Determination of the biaxial strain in the (11-20) plane at which LiHF2 (R-3m) attains a given mean nearest-neighbour distance

The question to be answered is at which biaxial strain in the (11-20) plane the mean nearest-neighbour distance of LiHF2 (R-3m) reaches 1.369 Å, within 0.001 Å. It is answered by calculations with rSCAN in VASP. It is assumed that runs are possible at 0, +1.5, +3 and +4.5 % and at no other settings.

First, the calculation is carried out at 0 %. The result is 1.349 Å. It is known that stretching a crystal usually moves its atoms apart. With the current value too low, the setting is therefore moved to +3 %, and 1.363 Å is obtained. A straight line through the last two runs reaches the target at about +4.3 %. The nearest available setting is +4.5 %, which gives 1.370 Å. The target of 1.369 Å is thus met within the tolerance, and the search is complete after three runs.